### Determination of the pressure that yields a prescribed lattice parameter a in TaAs (I4_1md)

The aim is a lattice parameter a of 3.3833 Å for TaAs (I4_1md), with a tolerance of 0.0020 Å. The required pressure is located by a series of LDA calculations in ABINIT. The settings considered here are restricted to 0, 4, 8 and 12 GPa.

Starting at 0 GPa, the calculation gives 3.3985 Å. It is known that pressure usually shortens the lattice parameters. With the current value too high, the calculation was therefore repeated at 8 GPa, which yielded 3.3673 Å. A linear estimate from the last two runs places the target near 3.9 GPa. The closest setting available is 4 GPa, and it yields 3.3834 Å. The result is therefore sufficiently close to the target of 3.3833 Å, and no further runs were needed.

The calculations are summarised below in the order of their execution.

| pressure (GPa) | a (Å) |
|---|---|
| 0 | 3.3985 |
| 8 | 3.3673 |
| 4 | 3.3834 |